For CdCu2GeTe4 (I-4) we set out to find the biaxial strain in the (001) plane at which its mean nearest-neighbour distance reaches 2.612 Å, within 0.001 Å, by calculation with SevenNet-l3i5 in SevenNet. The set of settings we were able to run comprises -4.5, -3, -1.5 and 0 % and nothing else.

Our starting point was 0 %, where the calculation gave 2.634 Å. The value obtained so far was too high, and since stretching a crystal usually moves its atoms apart, the search moved to −3 %, which gave 2.622 Å. A linear estimate from the latest two points places the target at roughly −5.5 %, and the run at the nearest setting, −4.5 %, returned 2.612 Å. The result matches the target of 2.612 Å within the tolerance, and with three runs made the search was finished.